### Finding the biaxial strain in the (0001) plane at which WSe2 (P6_3/mmc) reaches a set minimum direct gap

Aim of these runs: find the biaxial strain in the (0001) plane at which the minimum direct gap of WSe2 (P6_3/mmc) comes to 1.638 eV within 0.030 eV. Method: vdW-DF-C09, program: SIESTA. My calculations are restricted to -1.2, 0, +1.2 and +2.4 %, so the answer has to come from those runs.

Run 1, at 0 %, gives 1.570 eV.

Too low, and the direction is unknown after one run. Second run at -1.2 %: 1.727 eV.

Between -1.2 % and 0 % there is no further setting to try. Their results bracket 1.638 eV, but neither falls within the tolerance. I note 0 % as the closest, with 1.570 eV, and a linear estimate of about -0.5 % for where 1.638 eV would be reached.